Runs with PBEsol in VASP determine at which share of Ir replaced by Rh the transverse speed of sound of Ir (fcc) comes to 3.433 km/s, within 0.020 km/s. Runs are possible only at the following settings: 0, 25, 50, 75 and 100 %.

At 25 % the result is 3.332 km/s. Too low. With one run the direction is unknown, so a second run is made at 75 %: 3.550 km/s.

By a straight line through the last two runs, the target lies near 48 %. At 50 %, the nearest available setting, the result is 3.429 km/s. The result is within the tolerance, and the search stops.